# Screening of crystals of space group R3m that contain selenium for a specified elastic constant C33

Which of 10 crystals of space group R3m that contain selenium comes to an elastic constant C33 of 64.46 GPa, within 2.00 GPa, was determined through successive SevenNet-l3i5+D3(BJ) calculations in SevenNet, one candidate per run. For each candidate, the formation energy had already been calculated. These values are as follows.

```
candidate     formation energy (eV/atom)
ZnCdSe2                          −0.5900
BiSbSe3                          −0.3419
MgHgTeSe                         −0.5200
Bi2TeSeS                         −0.3948
GaInSe2                          −0.4955
CdHgTeSe                         −0.2739
SnSb2Te2Se2                      −0.2596
BiSbTeSe2                        −0.2652
Zn2Cd2TeSe2S                     −0.5492
Cd3Hg4Se3S4                      −0.3742
```

For crystals of space group R3m that contain selenium, earlier calculations indicate that the elastic constant C33 is mostly lower where the formation energy is higher. The search made use of this.

A calculation for BiSbSe3, the first candidate, yields 41.77 GPa. This is too low, so a crystal with a lower formation energy is taken next: GaInSe2, with a formation energy of −0.4955 eV/atom. It gives 37.02 GPa. The outcome for GaInSe2 runs counter to the expected trend, so the formation energy cannot be the sole guide. As the value is below the target, ZnCdSe2 is chosen next for its lower formation energy of −0.5900 eV/atom, and it gives 94.53 GPa. Drawing a straight line through the last two points suggests a formation energy of roughly −0.5406 eV/atom, and Zn2Cd2TeSe2S, at −0.5492 eV/atom, is the closest candidate left. Its value is 89.76 GPa. This is too high, so a crystal with a higher formation energy is taken next: MgHgTeSe, with a formation energy of −0.5200 eV/atom. It gives 63.16 GPa. Its result meets the target of 64.46 GPa within the tolerance, which identifies it as the crystal sought.